We want to find the strain along [010] under uniaxial stress at which As2Se3 (C2/m) has a band gap of 1.618 eV, give or take 0.003 eV. To find it, we run PBE0 calculations in VASP. The crystal structures had been relaxed beforehand with HSE06+D3. The available settings are limited to -2, -1, 0, +1 and +2 %.

The first calculation is done at 0 %. It comes out at 1.612 eV. Too low so far. To see which way the value moves, we make a second run at -2 %, which gives 1.643 eV. The results at -2 % and 0 % enclose the target, so -1 % comes next. It yields 1.619 eV. This lies within the tolerance around the target of 1.618 eV, and the search stops after three runs.